# A worked search: matching a target Young's modulus among crystals that contain carbon

The task is to pick, from 11 crystals that contain carbon, the one whose Young's modulus is 221.4 GPa within 20.0 GPa. We work through the candidates one by one, using PBEsol in the unnamed plane-wave code. From earlier calculations, we already know the volume per atom of each candidate. They are listed here.

```
candidate          volume per atom (Å³)
Ti2MoCN2 (P3m1)                   9.631
ZrHfCO (P4/mmm)                  12.019
YAg2B2C (I4/mmm)                 13.352
HfC (zinc blende)                15.588
Si6SnC (Pm)                      18.787
Al2GeC (P6_3/mmc)                13.102
LiIn2TlC2 (P-6m2)                17.579
TaWSiC (Pmm2)                    13.361
TaGeC2 (R3m)                     13.072
Ta3MoC4 (Pmmm)                   10.756
Zr3C2 (R-3c)                     15.062
```

A useful pattern from earlier results: among crystals that contain carbon, a larger volume per atom mostly comes with a lower Young's modulus. We will use this as a guide. First up is HfC, for which we obtain 64.2 GPa. Too low. The next candidate should have a smaller volume per atom, so we take TaGeC2, at 13.072 Å³, and get 220.5 GPa. This crystal matches the target closely enough, and the search is complete.